I looked for a crystal among 10 crystals of space group P3m1 with a bulk modulus of 49.21 GPa within 2.00 GPa, calculating one candidate at a time with PBEsol in VASP. Previous calculations provide the mean nearest-neighbour distance for all candidates, as follows:

```
candidate   mean nearest-neighbour distance (Å)
ZnCd3TeSe3                                2.589
Al2BSbP2                                  2.220
Mg2HgTe2S                                 2.656
In2PN                                     2.266
MgBeSe2                                   2.312
Al2GaAsP2                                 2.380
BeCd2Se3                                  2.429
Al2InAs3                                  2.482
Ga4Sb2AsP                                 2.487
BaTiTe3                                   2.930
```

For crystals of space group P3m1, earlier results show a lower bulk modulus mostly in those with a larger mean nearest-neighbour distance. The search follows this.

The first candidate is Mg2HgTe2S, with a bulk modulus of 41.64 GPa. That is too low, so the next candidate has a smaller mean nearest-neighbour distance: Ga4Sb2AsP, at 2.487 Å. It gives 60.76 GPa. The last two results give a linear estimate of about 2.589 Å for the mean nearest-neighbour distance. Among the remaining candidates, ZnCd3TeSe3 is nearest at 2.589 Å. It gives 51.60 GPa. The search is done and did not find the crystal. Judging from the rule and the three runs made, it should have a mean nearest-neighbour distance between 2.589 Å and 2.656 Å, and none of the candidates not yet tried lies between those values. Of what was computed, ZnCd3TeSe3 came closest at 51.60 GPa.